To find the pressure that gives Al3B5N8 (Amm2) a minimum direct gap of 3.164 eV (within 0.010 eV), we ran a series of r2SCAN+D3(BJ) calculations in GPAW. Only the settings 0, 2, 4 and 6 GPa can be used here, so any value in between has to be judged from these runs.

Starting at 0 GPa, we obtain 3.131 eV. Starting from an extreme setting, the first result was too low. Settings on that side are exhausted by definition, so we move inward to 2 GPa. The result there is 3.203 eV. Neither 0 GPa nor 2 GPa gives a result within the tolerance, although the target of 3.164 eV falls between them and no setting lies in between. The nearer one is 0 GPa, with 3.131 eV. Linear interpolation suggests the target would be reached at about 0.9 GPa.